Sought is the crystal among 11 crystals of four elements with a mean nearest-neighbour distance of 1.89 Å, within 0.04 Å. The mean nearest-neighbour distance is calculated one candidate at a time with PBEsol in VASP 6.6.1. Known values of the mean atomic mass for all candidates are as follows.

```
candidate	structure	mean atomic mass (u)
KScHf2Se6	Amm2	91.49
Cd2Hg3Te3Se2	Imm2	136.73
Sn4PbTe3S2	I4mm	112.90
Al3CuPtIr	P4mm	88.63
Cs2InAgBr6	Fm-3m	96.79
Zr2HfVO8	I-42m	44.99
Ti2Nb3WN6	P3m1	53.53
CoPdRuSi6	I4mm	48.33
Nb2ZnCdO7	C2	43.24
NiCuAuSn	F-43m	109.48
Mn2PbTe2Se	Imm2	108.54
```

In choosing among the candidates, use is made of the observation that, for crystals of four elements, a higher mean atomic mass mostly goes with a larger mean nearest-neighbour distance.

1. Mn2PbTe2Se is calculated first, giving 2.68 Å.
2. Too high. A lower mean atomic mass is chosen next, that of Nb2ZnCdO7 (43.24 u), which yields 1.90 Å.

The crystal sought is thus identified after two runs.